The search is among 12 crystals that contain iridium. The target is a density of states near the Fermi level of 0.47 states/eV per atom, within 0.03 states/eV per atom. Calculations are made singly, with LDA in GPAW 26.7.0. The crystal structures were relaxed beforehand with PBEsol. This is a different method.

The table below gives the known mean atomic mass of every candidate.

```
candidate,structure,mean atomic mass (u)
Co5Ir,C2/m,81.15
Ga6CuIr,P-6m2,84.26
Co3IrSi4,Pm,60.17
LiAuIr2O6,R3,68.43
CuIr,WC type,127.88
NiIrSi4,R-3m,60.54
Ni3IrSi4,Pm,60.08
SrYIr4C4,F222,99.34
TiCuIrW,P4mm,121.87
Li2IrOsO6,R3,49.23
ScIrSi3,I4mm,64.29
TiIrRu2Si4,Pm,69.32
```

Earlier results for crystals that contain iridium show that those with a higher mean atomic mass mostly have a higher density of states near the Fermi level. This is used to guide the choice.

The first candidate is Ga6CuIr. Its density of states near the Fermi level comes out as 0.39 states/eV per atom. The value is too low. The next candidate, SrYIr4C4, has a higher mean atomic mass (99.34 u). For it, 0.45 states/eV per atom is obtained. The target of 0.47 states/eV per atom is met by this crystal. The search stops here.